Finding the biaxial strain in the (0001) plane that gives LaHg2 (P6/mmm) a chosen Fermi velocity

For LaHg2 (P6/mmm), a Fermi velocity of 4.8 ×10⁵ m/s is targeted, with a tolerance of 0.1 ×10⁵ m/s. The biaxial strain in the (0001) plane is varied, and each setting is calculated with r2SCAN+SOC in VASP 6.6.1. Structural relaxation preceded these calculations and was done with r2SCAN. Runs could be carried out at -3, -2, -1 and 0 % and at no other setting.

A first calculation is made at −3 %. It yields 4.4 ×10⁵ m/s.
The first run was made at an extreme setting. Its result was too low. This left only the settings on one side as candidates. The next choice was −2 %, which gave 4.6 ×10⁵ m/s.
A linear estimate puts the target at roughly −1.0 %. The nearest setting, −1 %, gives 4.8 ×10⁵ m/s.
This value is within the tolerance. The search ends after three runs.